Target: a maximum zone-centre phonon frequency without LO shift of 726.3 cm⁻¹, within 20.0 cm⁻¹. Candidates: 11 crystals of three elements. Each is calculated in turn with PBEsol in VASP. Each candidate's mean atomic mass, known beforehand, is given below.

```
candidate          mean atomic mass (u)
K4HF3 (P4/mmm)                     26.8
Ga4InP5 (Cm)                       54.9
CuInS2 (I-42d)                     60.6
FeOs2Sn (Heusler)                 138.8
Ca6SnO8 (Fm-3m)                    32.5
LiAuCl2 (P4/mmm)                   68.7
AlGa3O6 (R3)                       33.2
Mg4H7F (Amm2)                      10.3
AuPdSn8 (C222)                    125.3
K4HI3 (P4/mmm)                     67.3
NbBiO4 (Cmmm)                      61.0
```

In earlier results for crystals of three elements, mean atomic mass and maximum zone-centre phonon frequency without LO shift mostly move in opposite directions. A candidate with a higher mean atomic mass is therefore expected to have a lower maximum zone-centre phonon frequency without LO shift.

1. The first candidate is Ga4InP5, with a maximum zone-centre phonon frequency without LO shift of 375.5 cm⁻¹.
2. That is too low, so the next candidate has a lower mean atomic mass: Mg4H7F, at 10.3 u. It gives 1469.2 cm⁻¹.
3. By a straight line through the two latest results, the target lies near a mean atomic mass of 40.6 u. AlGa3O6, at 33.2 u, is nearest and gives 686.6 cm⁻¹.
4. A straight line through the last two results puts the target at a mean atomic mass of about 32.0 u. Ca6SnO8 comes nearest among those left, at 32.5 u, and gives 521.5 cm⁻¹.
5. Ca6SnO8 goes against the rule of thumb: its result lies further from the target. The mean atomic mass alone does not decide. The search goes on. Since the value is too low, K4HF3 is tried next for its lower mean atomic mass of 26.8 u. It gives 715.8 cm⁻¹.

That matches 726.3 cm⁻¹ within the tolerance. The search stops after five runs.